This search concerns Ga2O3 (R-3c): which biaxial strain in the (10-10) plane brings its minimum direct gap to 2.977 eV, within 0.020 eV? Each run is a calculation with PBEsol in VASP 6.6.1. The runs are restricted to the settings -3.6, -2.4, -1.2 and 0 %. Intermediate values cannot be computed.

At 0 %, the first calculation yields 2.926 eV.

The first value, obtained at the extreme setting, falls short of the target. Only one side is left open, and the next run, with -1.2 %, gives 3.041 eV.

Result: no setting found. The target (2.977 eV) lies between the values from -1.2 % and 0 %, two neighbouring settings, and both miss the tolerance. The closest value is 2.926 eV, from 0 %. A linear estimate between them gives about -0.5 %.